**The biaxial strain in the (11-20) plane at which AlBN2 (R3m) reaches the wanted density**

We looked for the biaxial strain in the (11-20) plane that brings the density of AlBN2 (R3m) to 3.422 g/cm³, with a tolerance of 0.007 g/cm³, using PBEsol in Quantum ESPRESSO 7.5. The calculations could be done at -3, -2, -1 and 0 % only.

We started at 0 % and got 3.330 g/cm³. So far the value is too low. We know that stretching a crystal usually lowers its density, so the next step was -2 %, which gave 3.421 g/cm³. We stopped here, since this result is within the tolerance. In total the search took two runs.